Runs with LDA in CP2K are to find the biaxial strain in its plane at which the ionisation energy of GeSnSb4Te8 (single layer) is 5.163 eV, within 0.020 eV. Settings other than 0, +1, +2 and +4 % cannot be run.

Start at 0 %, giving 4.865 eV.

Since the first run already sat at an end of the range and came out too low, the search can only move the other way. +2 % gives 5.016 eV.

A straight line through the last two runs reaches the target near +3.9 %. The nearest available setting is +4 %, which gives 5.167 eV.

This is within tolerance, and the search ends after three runs.